## Which of the crystals of the CsCl type has the wanted density?

Which crystal has a density of 14.87 g/cm³, within 0.40 g/cm³? There are 13 crystals of the CsCl type to choose from. We calculate the density for one at a time, with WC in SIESTA.

Each candidate comes with a known mean atomic mass, shown in the table.

| candidate | mean atomic mass (u) |
|---|---|
| YMg | 56.6 |
| TiCo | 53.4 |
| TiZn | 56.6 |
| LiAu | 102.0 |
| HfRu | 139.8 |
| TaRu | 141.0 |
| AuPt | 196.0 |
| WMo | 139.9 |
| TaNb | 136.9 |
| CuPd | 85.0 |
| MgPd | 65.4 |
| YZn | 77.1 |
| RuSi | 64.6 |

Earlier results for crystals of the CsCl type show that those with a higher mean atomic mass mostly have a higher density. We use this to choose the next candidate.

First we calculate YMg. This gives 3.54 g/cm³. We are too low. A crystal with a higher mean atomic mass should help. WMo has 139.9 u and gives 14.84 g/cm³. The search ends here, since this crystal is the one we looked for.